We seek the share of Se replaced by Te that brings the longitudinal speed of sound of PbSe (rock salt) to 3.316 km/s, within 0.009 km/s, using LDA calculations in SIESTA. Given: calculations can be carried out at 0, 25, 50, 75 and 100 % and at no intermediate or further setting.

The first run is at 0 % and gives 3.441 km/s. Since the first run already sat at an end of the range and came out too high, every remaining candidate lies on one side of it. Next: 25 %. Result: 3.380 km/s. By a straight line through the last two points, the target lies at about 51 %. Next run at 50 %, the nearest possible setting, gives 3.336 km/s. The last step went the right way but not far enough, so 100 %, further on, is next. It gives 3.228 km/s. Between 50 % and 100 % the result crosses the target. Run at 75 %: 3.292 km/s. The available settings do not reach 3.316 km/s within the tolerance. The bracketing neighbours are 50 % and 75 %, and the closer of the two is 50 %, with 3.336 km/s. Joining the two results by a straight line, the target corresponds to about 61 %.